Using PBE0@PBE in GPAW 26.7.0, we look through 11 crystals that contain barium one by one for a minimum direct gap of 3.261 eV, within 0.100 eV. The geometries used here come from an earlier relaxation with PBEsol.

The mean atomic mass of all candidates is already available, as shown in the following table.

<table>
<tr><th>candidate</th><th>structure</th><th>mean atomic mass (u)</th></tr>
<tr><td>BaSrLi2Cl6</td><td>P4/mmm</td><td>45</td></tr>
<tr><td>BaTe</td><td>rock salt</td><td>132</td></tr>
<tr><td>BaSe2</td><td>I4/mmm</td><td>98</td></tr>
<tr><td>Ba2TaBiO6</td><td>C2/m</td><td>76</td></tr>
<tr><td>Ba2SrSO6</td><td>Fm-3m</td><td>49</td></tr>
<tr><td>BaSn2PbO6</td><td>Pmm2</td><td>68</td></tr>
<tr><td>Ba2ZnWO6</td><td>Fm-3m</td><td>62</td></tr>
<tr><td>Ba2NCl</td><td>R-3m</td><td>81</td></tr>
<tr><td>BaHf2PbO6</td><td>P4/mmm</td><td>80</td></tr>
<tr><td>BaTeO4</td><td>F-43m</td><td>55</td></tr>
<tr><td>BaSrAs4O12</td><td>P2/m</td><td>40</td></tr>
</table>

For crystals that contain barium, previous results suggest that the minimum direct gap is usually smaller when the mean atomic mass is higher. This steers the search.

Starting with BaTeO4, the result is 4.552 eV. Since the value is too high, a crystal with a higher mean atomic mass comes next. That is BaHf2PbO6, at 80 u, and it yields 5.690 eV. The result for BaHf2PbO6 has moved away from the target, against the rule of thumb, so the mean atomic mass is clearly not all that counts. The search continues. Since the value is too high, a crystal with a higher mean atomic mass comes next. That is BaTe, at 132 u, and it yields 3.286 eV. This is the crystal we were looking for, so the search ends here.